## Finding a crystal with a set minimum direct gap among crystals of space group P-43m

Among 14 crystals of space group P-43m, the aim was a minimum direct gap of 4.4 eV to within 0.1 eV. Each candidate was calculated in turn with PBE0@PBE in GPAW. Structural relaxation had been done separately, with PBEsol. The table gives the mean atomic mass of each candidate, known in advance.

| candidate | mean atomic mass (u) |
|---|---|
| AlB3N4 | 14 |
| Cs4SnS4 | 87 |
| Li2Zn3Te4 | 80 |
| ZnCd3Te4 | 114 |
| ZnCd3S4 | 66 |
| Ga3AlN4 | 37 |
| Li4SO | 13 |
| Ag4SO | 80 |
| GaIn3P4 | 67 |
| ZnCd3Se4 | 90 |
| Si3SnC4 | 31 |
| Mg3HgSe4 | 74 |
| Zr3HfSe8 | 90 |
| Na3CaYSe4 | 57 |

Earlier results for crystals of space group P-43m showed that those with a higher mean atomic mass mostly had a smaller minimum direct gap, and this guided the choice. For the first candidate, Cs4SnS4, the minimum direct gap came out as 4.2 eV. Since the result was too low, we chose Li2Zn3Te4, with a lower mean atomic mass of 80 u. It gave 3.0 eV. The step to Li2Zn3Te4 led away from the target, against expectation, so the mean atomic mass did not tell the whole story. The search continued. To bring the value up, we picked Ga3AlN4, with a lower mean atomic mass of 37 u, and obtained 4.3 eV. This crystal was the one sought, which ended the search.